For ZnAgPt2 (Pmmm), the question is which biaxial strain in the (100) plane gives a density of 15.505 g/cm³, with a tolerance of 0.030 g/cm³. The runs use PBEsol in VASP 6.6.1. Calculations are available only at -2, -1, 0, +1 and +2 %.

The search begins at 0 %, which gives 15.684 g/cm³. The value found up to this point is too high. Stretching a crystal usually lowers its density, so the search moves to +2 %, where the result is 15.335 g/cm³.

A linear estimate from the two latest runs gives about +1.0 %. Running at +1 %, the closest available setting, yields 15.514 g/cm³. The target is reached within the tolerance, and the search finishes here.